The pressure at which the change in volume per atom of BaO2 (I4/mmm) equals -3.12 %, to within 0.30 %, is found by calculations in UPET 0.3.1 with PET-OMat-S+D3(BJ). Runs can be carried out at 2.5, 5, 7.5 and 10 GPa and at no other setting.

Starting at 7.5 GPa gives -8.14 %.
The value lies below the target. With only one run, the direction is unknown, so 10 GPa is tried next. It yields -10.14 %.
Fitting a straight line to the last two runs gives roughly 1.2 GPa. The closest setting is 2.5 GPa, where the value is -3.20 %.
This meets the target: at 2.5 GPa, the value is -3.20 %. The search took three runs.